Goal: among 12 crystals of space group P6/mmm, find one whose mean nearest-neighbour distance is 2.419 Å within 0.030 Å. Calculations use PBE in VASP, one crystal at a time.

We already have the mean atomic mass for each crystal, listed below.

| candidate | mean atomic mass (u) |
|---|---|
| HfFe6Ge6 | 73.03 |
| CaZrNi6Si4 | 49.65 |
| LuAl5 | 51.65 |
| LaHg2 | 180.03 |
| Li3N | 8.71 |
| ScFe5 | 54.03 |
| MgBi2 | 147.42 |
| PrHg2 | 180.70 |
| LaYCo6Sn4 | 88.02 |
| YMn6Sn6 | 86.98 |
| Cd | 112.41 |
| FeGe | 64.24 |

Earlier results for crystals of space group P6/mmm show that a higher mean atomic mass mostly goes with a larger mean nearest-neighbour distance. This guides the choice.

1. First candidate: MgBi2, with 3.278 Å.
2. The value is above the target. We move to a lower mean atomic mass and try Li3N (8.71 u), which gives 2.016 Å.
3. A straight line through the last two results puts the target at a mean atomic mass of about 53.00 u. Of the remaining crystals, ScFe5 comes nearest (54.03 u). It gives 2.477 Å.
4. The linear estimate is a mean atomic mass of about 48.33 u. The closest remaining candidate is CaZrNi6Si4, at 49.65 u, which gives 2.431 Å.

This crystal fits, and the search is done after four runs.